### Dependence of the density of HfAlTlBi2 (P-4m2) on biaxial strain in the (100) plane

The target is a density of 9.10 g/cm³ for HfAlTlBi2 (P-4m2), within 0.02 g/cm³. The corresponding biaxial strain in the (100) plane is located by a sequence of PET-OMAD-S calculations in UPET. Within the present scheme, calculations are possible exclusively at -2.4, -1.6, -0.8 and 0 %.

The search begins at 0 %, where the value is 8.87 g/cm³. The current value is too low. It is known that stretching a crystal usually lowers its density. The search therefore moves to -0.8 %, which yields 8.96 g/cm³. A linear estimate from the last two runs gives about -2.04 %. Since -2.4 % is the nearest available setting, it is used next, yielding 9.13 g/cm³. The results at -2.4 % and -0.8 % lie on opposite sides of the target. At -1.6 %, between these two settings, the value is 9.05 g/cm³. Neither -2.4 % nor -1.6 % gives a result within the tolerance, although they are neighbouring settings and the target, 9.10 g/cm³, lies between their results. The closest result is 9.13 g/cm³, for -2.4 %. A linear estimate places the target at about -2.10 %.

The following table collects all runs described above, in chronological order.

```
strain (%)  density (g/cm³)
0                      8.87
-0.8                   8.96
-2.4                   9.13
-1.6                   9.05
```